## Finding the number of layers that sets the band gap of GaS (P6_3/mmc)

This search looks for the number of layers at which GaS (P6_3/mmc) has a band gap of 1.74 eV, within 0.04 eV. Each run uses LDA in CP2K. Runs are available only at 1, 2, 3 and 4 layers.

The first setting is 4 layers. It gives 1.63 eV. The starting setting was the most extreme one available. Its value fell short of the target. Settings on the far side do not exist, so the search moved the other way. With 3 layers, the value is 1.74 eV. This is within the tolerance of the target, so the search stops.